At what biaxial strain in the (10-10) plane does the density of Cu6PtRh (P-6m2) reach 10.93 g/cm³, within 0.02 g/cm³? Calculations with PBE in GPAW answer this. We may pick from -2, -1, 0, +1 and +2 %. No other setting can be run.

The first run, at -1 %, gives 11.02 g/cm³. Here the result is too high. It is known that stretching a crystal usually lowers its density. Following this, we try 0 %. It yields 10.94 g/cm³. Close enough. The target of 10.93 g/cm³ is reached, and the search ends after two runs.